The aim here is a transverse strain of 0.9 % for Fe2Co3Pt3 (P-4m2), accurate to 0.1 %, and the setting to vary is the strain along [001] under uniaxial stress. All runs use PBE in VASP. It is worth stating the constraint explicitly: the only settings available for runs are -2.4, -1.2, +1.2 and +2.4 %.

The first calculation is done at −1.2 %. It gives 0.5 %.

The value so far is too low. Since a crystal that is stretched in one direction usually shrinks across it, the next setting should lie on the side this indicates, and so we take −2.4 %, which gives 0.9 %. That meets the tolerance, and we can stop after two runs.